We ask at which biaxial strain in the (10-10) plane the mean nearest-neighbour distance of TiS (NiAs type) reaches 2.448 Å, within 0.001 Å. We answer this with PBEsol calculations in the unnamed code. Calculations are available only at -2.4, -1.6, -0.8 and 0 %.

We begin with −2.4 %, which gives 2.418 Å. The result to date is too low. The next step follows from the fact that stretching a crystal usually moves its atoms apart. Setting −1.6 % gives 2.427 Å. The last two runs define a straight line. This line meets the target at about +0.27 %. We use 0 %, the nearest available setting, and obtain 2.448 Å. With this result inside the tolerance, the search stops.